Search among crystals of two elements for a target maximum zone-centre phonon frequency without LO shift

The question was which of 13 crystals of two elements had a maximum zone-centre phonon frequency without LO shift of 366.0 cm⁻¹, within 20.0 cm⁻¹. It was answered by PBE calculations in CP2K, one candidate after another. Before the search, the volume per atom of each candidate was already known from earlier calculations:

| candidate | structure | volume per atom (Å³) |
|---|---|---|
| Ge3C5 | P-43m | 10.5 |
| WGe | WC type | 16.2 |
| GaAs | wurtzite | 23.9 |
| AlRu | WC type | 14.2 |
| TiW4 | R-3m | 15.9 |
| Re2Pb | I4/mmm | 19.3 |
| SnC7 | P-43m | 8.1 |
| Ge7Pb | Pmm2 | 26.3 |
| OsB2 | P6_3/mmc | 9.1 |
| LiPd | CsCl type | 13.5 |
| WC | rock salt | 10.4 |
| Bi4As | I4/mmm | 30.2 |
| HfPd2 | I4/mmm | 17.1 |

In earlier results for crystals of two elements, those with a larger volume per atom mostly had a lower maximum zone-centre phonon frequency without LO shift, and this trend guided the search.

1. Ge3C5 was taken as the first candidate. Its maximum zone-centre phonon frequency without LO shift was 810.7 cm⁻¹.
2. The result was above the target, and the next candidate was chosen with a larger volume per atom. This was Re2Pb (19.3 Å³), which gave 213.2 cm⁻¹.
3. From the last two results, a straight line pointed to a volume per atom of about 17.0 Å³. The remaining crystal closest to this was HfPd2, with 17.1 Å³. Its result was 187.1 cm⁻¹.
4. Contrary to the rule of thumb, HfPd2 took the value further from the target. The volume per atom alone did not decide the outcome, and the search went on. Being too low, this pointed to a crystal with a smaller volume per atom. The choice was LiPd, with 13.5 Å³, and it gave 364.9 cm⁻¹.

This crystal satisfied the target within the tolerance, and no further candidates were checked.